Target minimum direct gap among crystals that contain oxygen

Using PBE0 in VASP 6.6.1, I calculate the minimum direct gap of 9 crystals that contain oxygen one at a time until one gives 4.98 eV within 0.20 eV. The geometries used here had been relaxed with PBEsol in advance. Below, the candidates are listed with their known mean atomic mass.

| candidate | mean atomic mass (u) |
|---|---|
| ZrTiSn2O6 (P4mm) | 47.25 |
| P2O3 (Pccn) | 21.99 |
| AlPO4 (I-4) | 20.33 |
| ScPb2BiO6 (P4/mmm) | 76.43 |
| Sr2ZrTiO6 (I4/m) | 41.03 |
| SiO2 (Fddd) | 20.03 |
| SiO2 (P6_222) | 20.03 |
| Sc2O3 (P-3m1) | 27.58 |
| AlInO3 (P6_3/mmc) | 37.96 |

I chose candidates with this in mind: among crystals that contain oxygen, earlier results show that the minimum direct gap is mostly smaller where the mean atomic mass is higher.

The first candidate is Sc2O3, with a minimum direct gap of 6.45 eV.

To bring the value down, I pick AlInO3, with a higher mean atomic mass (37.96 u), and get 5.08 eV.

So this crystal is the one I was looking for, found after two runs.